Target: a band gap of 0.36 eV for In4Se3S (P3m1), within 0.01 eV, to be reached by adjusting the strain along [1-100] under uniaxial stress. Runs use PBE+D3(BJ) in GPAW. The settings open to us are limited to -1, -0.5, 0, +0.5 and +1 %.

Starting at 0 %: 0.40 eV.
The value is above the target. A single run says nothing about direction, so +0.5 % is tried as well and gives 0.37 eV.
The search ends with this run, as the result lies within the tolerance.